For Ge (diamond) I wanted the share of Ge replaced by Si at which the longitudinal speed of sound reaches 8.10 km/s, within 0.20 km/s. I searched for it with r2SCAN calculations in the unnamed plane-wave code. The available settings are 0, 37.5, 50, 87.5 and 100 %. No runs are possible between or beyond these values.

My first run was at 0 %. It gave 5.23 km/s. The first run, made at the limit of the available settings, produced a value that was too low. All remaining candidates therefore lay on one side of it, and of these I took 37.5 %, which gave 6.17 km/s. Since the last step helped but fell short, I moved on to 87.5 %, which gave 8.20 km/s. Since this lies within the tolerance, no further runs were needed. The search took three runs in total. By interpolating between the runs, I place the exact target of 8.10 km/s at about 85.0 %.